At which pressure does the density of Pt2Si (I4/mmm) reach 14.869 g/cm³, within 0.030 g/cm³? Calculations with PBE in Quantum ESPRESSO answer this. Calculations can be done at 0, 2.5, 5 and 10 GPa and at no other setting.

The search begins at 0 GPa, with a result of 14.700 g/cm³.

It is known that pressure raises the density. With the current value too low, the search continues at 2.5 GPa, which yields 14.873 g/cm³.

With this value the target of 14.869 g/cm³ is met, and no further run is needed.